For HfWC2 (R-3m), the biaxial strain in the (11-20) plane is sought at which the density equals 14.498 g/cm³ within 0.030 g/cm³. All runs use PET-MAD-S 1.6 in UPET 0.3.1. Calculations are available only at the following settings: -1.2, 0, +1.2 and +2.4 %.

The first run, at 0 %, gives 14.286 g/cm³.

So far the result is too low, and stretching a crystal usually lowers its density. The search therefore moves to -1.2 %, which gives 14.502 g/cm³.

The search is complete after two runs, since the result lies within the tolerance.

For exactly 14.498 g/cm³, interpolating between runs gives a setting of about -1.18 %.